### Crystals that contain silicon screened for a given volume per atom

The volume per atom was to come to 11.9 Å³, within 0.2 Å³, for one of 10 crystals that contain silicon. The candidates were calculated singly with LDA in Quantum ESPRESSO.

Each candidate's mean atomic mass, known beforehand, is given in the table below.

| candidate | mean atomic mass (u) |
|---|---|
| SiPbF6 (R-3) | 43.66 |
| Pt2Si (I4/mmm) | 139.41 |
| HfSi4GeN8 (R3m) | 33.97 |
| MgSiN2 (R-3m) | 20.10 |
| NiIrSi4 (P4/mmm) | 60.54 |
| W2MoSiGe5 (C2) | 94.98 |
| HfTiSi2 (Pmc2_1) | 70.63 |
| MoSi2 (P6_222) | 50.71 |
| Si2Ge3SnN8 (Pm) | 36.06 |
| NiIrSi (half-Heusler) | 93.00 |

The candidates were ordered using earlier results for crystals that contain silicon: in those, a higher mean atomic mass mostly meant a larger volume per atom.

1. HfTiSi2 came first and gave a volume per atom of 15.3 Å³.
2. This was too high, so a crystal with a lower mean atomic mass came next: MgSiN2, whose mean atomic mass was 20.10 u. It gave 8.2 Å³.
3. A linear estimate from the last two results pointed to a mean atomic mass of about 46.43 u. The nearest remaining candidate was SiPbF6 (43.66 u), which gave 12.5 Å³.
4. Drawing a straight line through the last two results gave a mean atomic mass of about 40.37 u. Si2Ge3SnN8, at 36.06 u, was closest among those left and gave 12.0 Å³.

Its result matched 11.9 Å³ within the tolerance, which made it the crystal looked for.